Using GPAW at the r2SCAN level, I search 9 crystals of space group R-3c for a band gap of 4.7 eV, with a tolerance of 0.2 eV, calculating one candidate at a time. The structures used here had been relaxed beforehand with PBE, a different method. The following table lists the mean atomic mass of all candidates, which is known beforehand.

\begin{tabular}{lr}
\hline
candidate & mean atomic mass (u) \\
\hline
ScBO3 & 20.8 \\
NaSr3BiO6 & 53.7 \\
LiBiSe3 & 90.6 \\
LiBiO3 & 52.8 \\
LiBiS3 & 62.4 \\
YScO3 & 36.4 \\
Al2O3 & 20.4 \\
Al5Ru & 39.3 \\
Al5Mo & 38.5 \\
\hline
\end{tabular}

For crystals of space group R-3c, earlier results indicate that the band gap is mostly smaller where the mean atomic mass is higher. This guides my choice.

The first candidate is Al2O3, for which I obtain 6.8 eV. The result exceeds the target. I therefore choose Al5Mo, whose mean atomic mass is higher at 38.5 u, and obtain 0.0 eV. Following a straight line through the last two results, the target should lie near a mean atomic mass of 26.0 u. The closest remaining candidate, ScBO3 at 20.8 u, gives 4.7 eV. The value agrees with 4.7 eV within the tolerance, so this crystal is the answer to the search.